We look for a crystal with a band gap of 1.90 eV, within 0.04 eV, among 11 crystals that contain arsenic. Candidates are calculated one at a time with G0W0@r2SCAN, using VASP. All calculations used structures that had been relaxed beforehand with HSE06. For each candidate, the mean atomic mass is already known and is given in the following table.

\begin{tabular}{lr}
\hline
candidate & mean atomic mass (u) \\
\hline
B2AsP (P-4m2) & 32 \\
GaAlAs2 (P3m1) & 62 \\
Ga4SbAs3 (P6\_3mc) & 78 \\
AlB3As2P2 (Fmm2) & 34 \\
Ga3In2As5 (Imm2) & 81 \\
AlGa4In3As8 (Pm) & 78 \\
Al3Ga3Sb2As3P (Cm) & 66 \\
Al4Sb2AsP (Cm) & 57 \\
Al2CuAsS2 (I-4m2) & 43 \\
In2CdSiAs4 (I-42m) & 84 \\
Sc2AlGa4InAs8 (Pm) & 69 \\
\hline
\end{tabular}

For crystals that contain arsenic, earlier results indicate that the band gap is mostly smaller where the mean atomic mass is higher. The choice of candidates follows this trend.

1. Starting with Al2CuAsS2, the calculated band gap is 1.73 eV.
2. This is too low, so the next candidate has a lower mean atomic mass: AlB3As2P2, whose mean atomic mass is 34 u. It gives 1.41 eV.
3. The result for AlB3As2P2 moved away from the target, against the rule of thumb, so the mean atomic mass does not settle the matter on its own. The search continues. Since the value is too low, the next choice is B2AsP, with a lower mean atomic mass of 32 u. The result is 1.90 eV.

This crystal meets the requirement, and the search ends here.